This section finds the share of Hf replaced by Ge that gives Hf3N2O3 (Cmcm) a Debye temperature of 576.8 K, within 9.0 K. All runs used MACE-MPA-0+D3(BJ) as implemented in MACE 0.3.16. Only 33.3, 50, 83.3 and 100 % are available as settings for the runs.

We started at 50 %. This gives 423.7 K. Since the result is too low, we tried 100 % to see the trend. It gives 582.6 K. This lies within the tolerance, which ends the search after two runs. From interpolation between the runs, we estimate that 576.8 K is met exactly at about 98.2 %.